For BaZr2PbO6 (Pmm2), we search for the strain along [100] under uniaxial stress that brings the band gap to 3.285 eV, within 0.010 eV. Each run uses LDA in SIESTA. Before these calculations, the crystal structures were relaxed with PBE. The available runs use -3.6, -2.4, -1.2 and 0 %, and nothing lies in between.

A first run at 0 % returns 3.154 eV.

The search starts at the end of the available range, but the value there is too low. As a result, every remaining candidate lies on one side, and -2.4 % comes next. It yields 3.284 eV.

The result falls within the tolerance, which completes the search.